Among 12 films that contain gallium, one with a minimum direct gap of 3.207 eV, within 0.060 eV, was sought. Each candidate was calculated in turn with PBEsol in VASP. Earlier calculations had already given the mean nearest-neighbour distance for every candidate, as shown in the following table.

```
candidate          crystal structure                     film  mean nearest-neighbour distance (Å)
Al3GaBiAs3(11-20)                R3m                   10.3 Å                                 2.48
Ga4InAs2P3(11-20)                R3m                    6.0 Å                                 2.38
AlGaAsP(11-20)                     –    8 Å, P at the surface                                 2.38
GaInAsN(11-20)                  P3m1                    3.6 Å                                 2.07
Ga3AsPN(010)                      Cm                    5.5 Å                                 2.08
Ga3As2P(010)                    Imm2                    5.9 Å                                 2.39
AlGa2AsP2(010)                  Imm2                    3.9 Å                                 2.31
Ga2O3(100)                      C2/m                    6.0 Å                                 1.87
Ga2InSb3(11-20)                 P3m1                    4.4 Å                                 2.64
Al4GaP5(100)                     I-4                   17.3 Å                                 2.33
Sc2Al4Ga3N9(010)                   –  14 Å, Sc at the surface                                 1.92
GaSiO3(11-20)                  P-31m                    7.0 Å                                 1.75
```

Among films that contain gallium, a larger mean nearest-neighbour distance mostly went with a smaller minimum direct gap in earlier results, and the search made use of this.

1. Ga2O3(100) was taken as the first candidate. Its minimum direct gap was 2.241 eV.
2. The result was below the target, and the next candidate was chosen with a smaller mean nearest-neighbour distance. This was GaSiO3(11-20) (1.75 Å), which gave 3.217 eV.

This crystal met the target of 3.207 eV and was therefore the one sought.